# Search of single layers for a wanted effective hole mass

It was to be found which of 8 single layers reaches an effective hole mass of 2.908 mₑ, within 0.100 mₑ. For this, the candidates were calculated one at a time with revTPSS, using VASP. All structures used here had first been relaxed with PBEsol.

The band gap of each candidate is known from earlier calculations and is listed below.

| candidate | band gap (eV) |
|---|---|
| AlInSe2 | 2.1 |
| AlGa2In3Se6 | 2.1 |
| Al2GaIn3Se6 | 2.2 |
| As2Se2S | 1.7 |
| As4Se3S3 | 1.8 |
| As2Se3 | 1.6 |
| As2S3 | 2.2 |
| As4SeS5 | 2.0 |

Among single layers, earlier results indicate that the effective hole mass is mostly larger where the band gap is larger. This served as a guide in the search.

First, As2Se2S was calculated, with a result of 0.390 mₑ.

Too low a result was obtained, and the next candidate, Al2GaIn3Se6, was picked for its larger band gap of 2.2 eV. Its result is 2.909 mₑ.

This lies within the tolerance, and the search was stopped after two runs, with this crystal as the result.